To see at which shear strain between [100] and [010] Y2Sc3Al2InN8 (Pmm2) attains a band gap of 1.038 eV, within 0.006 eV, we run a sequence of calculations with r2SCAN in VASP 6.6.1. The calculations are limited to a fixed set of settings, namely 0, +1.8, +3.6 and +5.4 %, and no values in between are available.

We begin at 0 % and obtain 1.106 eV.

With the first run at one end of the range and its value too high, there is only one direction left to search. +3.6 % comes next and yields 1.039 eV.

With 1.039 eV at +3.6 %, the target is met. In total we needed two runs.